A maximum gap near the Fermi level of 0.543 eV is wanted, within 0.060 eV. The candidates are 12 germanium-doped crystals. Each is calculated in turn, with PBEsol in VASP. Values of distance to the site's neighbours from earlier calculations are available for all candidates. They are shown here.

| candidate | crystal structure | defect | mean distance to neighbours (Å) |
|---|---|---|---|
| AlBN2 | P-4m2 | Ge-doped, −1% biaxial strain in the (001) plane, cell of 32 atoms | 1.84 |
| GaIn2P3 | I-4m2 | Ge-doped, −1% biaxial strain in the (001) plane, cell of 30 atoms | 2.42 |
| AlAs | wurtzite | Ge-doped, cell of 36 atoms | 2.52 |
| Al5SbAs2P2 | Imm2 | Ge-doped, cell of 30 atoms | 2.43 |
| Al2Ga4As3P3 | P3m1 | Ge-doped, cell of 36 atoms | 2.43 |
| Al3GaAs2P2 | Cm | Ge-doped, cell of 32 atoms | 2.43 |
| Zn2SiSnO6 | P2_1/c | Ge-doped, cell of 40 atoms | 1.89 |
| AlIn2SbP2 | Imm2 | Ge-doped, cell of 30 atoms | 2.53 |
| Si4SnC5 | Cm | Ge-doped, cell of 30 atoms | 1.98 |
| Al4Sb3As | P-43m | Ge-doped, cell of 32 atoms | 2.46 |
| AlBPN | P3m1 | Ge-doped, cell of 36 atoms | 1.97 |
| Al3Ga2InP6 | Pm | Ge-doped, cell of 24 atoms | 2.41 |

Earlier results are available for germanium-doped crystals. They show that those with a larger distance to the site's neighbours mostly have a smaller maximum gap near the Fermi level, and the candidates are chosen accordingly. The first candidate is Ge-doped Al4Sb3As. Its maximum gap near the Fermi level comes out as 0.700 eV. This is too high. So a crystal with a larger distance to the site's neighbours is taken next: Ge-doped AlAs, with 2.52 Å. It gives 0.779 eV. The result for Ge-doped AlAs moved away from the target. This goes against the rule of thumb. So the distance to the site's neighbours is not all that counts. The search is continued. Being too high, this result points to a crystal with a larger distance to the site's neighbours. The choice falls on Ge-doped AlIn2SbP2 (2.53 Å), which yields 0.525 eV. The target of 0.543 eV is met by this crystal. The search stops here.